This workflow looks for the thickness of a film with (110) faces that brings the mean nearest-neighbour distance of CuIr (P4/mmm) to 2.612 Å, with a tolerance of 0.004 Å. The calculations use MACE-MPA-0 in MACE 0.3.16. The set of settings for which runs can be carried out is fixed to 3.8, 7.5, 11.3 and 15 Å.

The first run, at 11.3 Å, gives 2.600 Å. That is lower than needed. To find out which way to go, a second run is made at 15 Å, with the result 2.612 Å. This value matches 2.612 Å within the tolerance, which ends the search.